**Finding the biaxial strain in the (0001) plane that gives ZrMoN2 (P-6m2) the wanted in-plane stress**

Here we search for the biaxial strain in the (0001) plane at which the in-plane stress of ZrMoN2 (P-6m2) equals −8.708 GPa to within 0.800 GPa, using PBE in CP2K 2026.2. The workflow supports runs at -1.5, -0.75, +0.75 and +1.5 % and at no other settings.

To begin with, we calculate at −0.75 % and get −4.360 GPa. The value so far is too high. Since more stretching needs more tensile stress, the next setting to try is −1.5 %, which gave −8.997 GPa. With that, the result is within the tolerance and the search is done.